Search over 11 crystals that contain magnesium for a shear modulus of 18.2 GPa within 1.0 GPa. Method: PET-OMat-S in UPET, one candidate per run.

Mean nearest-neighbour distance for each candidate, from earlier calculations:

```
candidate	mean nearest-neighbour distance (Å)
MgHfTlAg (F-43m)	3.01
MgZn3Se4 (Pm-3m)	2.71
Mg2WGeO6 (R3)	2.01
Mg3Sn (Cu3Au type)	3.17
BaCaMg4P4 (P2/m)	2.70
MgCdWGeO6 (R3)	2.00
MgCd3 (P-6m2)	3.08
CsYMg8 (C2/m)	3.18
Li4MgBi3 (I4/mmm)	3.16
LiMgSb (P4/nmm)	2.83
Mg3Ni (Cu3Au type)	2.92
```

The choice is guided by earlier results for crystals that contain magnesium: a larger mean nearest-neighbour distance mostly means a lower shear modulus.

First: Mg3Ni, giving 26.6 GPa. To come down, the search turns to a larger mean nearest-neighbour distance: Mg3Sn (mean nearest-neighbour distance 3.17 Å) yields 18.5 GPa. So this crystal is the one sought.